The task was to find, among 10 crystals that contain titanium, one whose volume per atom was 9.85 Å³ within 0.40 Å³. Candidates were calculated one at a time with PBE in SIESTA. For guidance, the mean atomic mass was already available for every candidate, as listed.

```
candidate          mean atomic mass (u)
Ba2TiRuO6 (Amm2)                  51.96
Ti4MoN5 (R-3m)                    35.75
HfTi (CsCl type)                 113.18
ZrTiS4 (P-4m2)                    44.56
ZrHfTi2O8 (Imm2)                  41.12
MgTi (WC type)                    36.09
ZrTiPb2O6 (R3m)                   64.95
HfTi4N5 (Immm)                    44.00
TiVRe (Imma)                      95.01
BaCaTiNbO6 (Pmmm)                 41.42
```

Earlier results for crystals that contain titanium showed that those with a higher mean atomic mass mostly had a larger volume per atom, and this guided the choice.

We started with HfTi, which gave 19.73 Å³.

This was too high, so the next candidate had a lower mean atomic mass: ZrTiS4, at 44.56 u. It gave 19.76 Å³.

The result for ZrTiS4 moved away from the target, against the rule of thumb, so the mean atomic mass was not all that counted. The search went on. To bring the value down, we picked Ti4MoN5, with a lower mean atomic mass of 35.75 u, and obtained 9.76 Å³.

This was the crystal the search had been looking for, found after three runs.